One by one, 8 films with (010) faces are calculated with PBE in GPAW 26.7.0, with the goal of finding an electron affinity of 2.005 eV within 0.090 eV. All calculations start from crystal structures that were first relaxed with PBEsol.

The band gap of every candidate is already known from earlier calculations and is collected below.

| candidate | crystal structure | film | band gap (eV) |
|---|---|---|---|
| SrF2(010) | Pnma | 3.8 Å | 6.9 |
| BiSI(010) | Pnma | 4.2 Å | 2.4 |
| ZrHfO4(010) | Pmmn | 8.9 Å | 3.1 |
| BiSbSe3(010) | Cc | 7.5 Å | 1.0 |
| Li2AgCl3(010) | Immm | 10.5 Å | 3.0 |
| AlGaInP3(010) | Cm | 5.9 Å | 0.6 |
| SiGeN2O(010) | Cc | 8.5 Å | 2.4 |
| Y2Al4Ga3N9(010) | – | 14 Å, Y at the surface | 1.1 |

The choice of candidates is guided by earlier results for films with (010) faces, in which a larger band gap usually came with a smaller electron affinity. Starting with AlGaInP3(010), we obtain an electron affinity of 4.885 eV. Being above the target, this result leads us to SrF2(010), which has a larger band gap of 6.9 eV. The calculation returns 1.531 eV. This is too low, so a crystal with a smaller band gap is chosen next: ZrHfO4(010), with a band gap of 3.1 eV. It gives 1.995 eV. The search thus ends with this crystal, which matches the target of 2.005 eV within the tolerance. In total it took three runs.